The task: find the share of Hg replaced by Cd that gives HgTe (wurtzite) a lattice parameter c of 7.6260 Å, within 0.0010 Å. We calculate with r2SCAN in VASP 6.6.1. We restrict the search to the settings we can compute, which are 0, 16.7, 66.7, 83.3 and 100 %.

The search starts at 83.3 %, with a result of 7.6028 Å. We fall short of the target. A second run at 100 % shows the direction. It gives 7.5971 Å.

The linear estimate from the last two runs is about 15 %. The nearest setting we can use is 16.7 %. The result is 7.6264 Å. This lies within the tolerance of the target, so the search ends.